Which volume per atom yields the wanted pressure in Hg (Pm-3m)

Which volume per atom gives Hg (Pm-3m) a pressure of −1.0 GPa? A deviation of up to 0.2 GPa is accepted. The pressure is calculated with r2SCAN in the unnamed code. Only 23.971, 27.24, 27.241, 28.33, 29.419 and 29.664 Å³ are open to calculation.

The first run, at 27.24 Å³, gives 0.1 GPa. The result is too high, and a smaller volume means a higher pressure. So 27.241 Å³ is the next setting. It yields 0.0 GPa. The last step went the right way, but not far enough. We go further, to 29.419 Å³, and get −1.5 GPa. A linear estimate from the last two points gives about 28.693 Å³. We run the closest available setting, 28.33 Å³, and get −0.9 GPa. That is within the tolerance, so no further run is needed. Total: four runs.